This part looks for a crystal among 8 crystals that contain silver whose band gap is 0.72 eV, with a tolerance of 0.04 eV. Candidates are calculated one after the other with PBE, using GPAW 26.7.0. From previous calculations, the volume per atom is known for all of the candidates. These values are collected in the table.

\begin{tabular}{lrr}
\hline
candidate & structure & volume per atom (Å³) \\
\hline
RbAgIBr & R3m & 36.1 \\
In2Ag3Ge2 & C2/m & 20.4 \\
Ag6BiSbSe6 & R3 & 25.8 \\
CoAgAs4 & R-3m & 18.6 \\
CeAg2As2 & P-3m1 & 22.4 \\
K5AgSe3 & P-62m & 37.7 \\
MnInNiAg & P4mm & 16.1 \\
Ti2AlAgO6 & P4/mmm & 11.3 \\
\hline
\end{tabular}

Earlier results for crystals that contain silver show that those with a larger volume per atom mostly also have a larger band gap. This was used to guide the choice of candidates.

For the first candidate, K5AgSe3, the calculated band gap is 1.04 eV.

The result lies above the target, so RbAgIBr is tried next, as its volume per atom is smaller (36.1 Å³). It gives 2.10 eV.

With RbAgIBr, the value moved away from the target instead of closer, which shows that the volume per atom does not decide everything. The search therefore continues. Since the result is above the target, a crystal with a smaller volume per atom is chosen next. This is In2Ag3Ge2, whose volume per atom is 20.4 Å³, and it gives 0.00 eV.

A linear estimate points to a volume per atom of about 25.8 Å³. Among the remaining crystals, Ag6BiSbSe6 is closest (25.8 Å³). For it, 0.70 eV is found.

This is within the tolerance of the target, so this crystal is the one that was looked for.